For W3Mo3B2P2 (Amm2), the biaxial strain in the (001) plane is varied until the mean nearest-neighbour distance comes within 0.002 Å of 2.284 Å, with each setting calculated in VASP at the PBEsol level. No setting other than -2, -1, 0, +1 and +2 % can be used in a run.

At 0 %, a value of 2.257 Å is obtained in the first run.

This value is below the target. Since the direction of the required change cannot be inferred from a single run, a second run is made at −1 %, which gives 2.267 Å.

The last two runs are joined by a straight line, which meets the target at roughly −2.7 %. A run at −2 %, the nearest available setting, yields 2.285 Å.

This is within the tolerance around the target of 2.284 Å, and the search is ended after three runs.

The runs are summarized in the following table in chronological order.

```
strain (%)  mean nearest-neighbour distance (Å)
0                                         2.257
−1                                        2.267
−2                                        2.285
```